Dependence of the band gap of GaInP2 (P3m1) on biaxial strain in the (0001) plane

At which biaxial strain in the (0001) plane does the band gap of GaInP2 (P3m1) come to 0.635 eV, within a tolerance of 0.010 eV? This is established through calculations with WC+SOC using GPAW. The calculations rest on crystal structures obtained beforehand by relaxation with PBEsol. Results can be obtained at -1.6, -0.8, 0, +0.8 and +1.6 %, and at no other settings.

The starting point is 0 %, which gives 0.579 eV. The value falls short of the target, but one run gives no indication of the direction to take. A second run at +0.8 % gives 0.521 eV. A straight line through the last two runs reaches the target at about -0.77 %. The nearest available setting is -0.8 %, which gives 0.631 eV. This value lies within the tolerance, and the search concludes.

For reference, the runs are tabulated below in the order of their execution.

| strain (%) | band gap (eV) |
|---|---|
| 0 | 0.579 |
| 0.8 | 0.521 |
| -0.8 | 0.631 |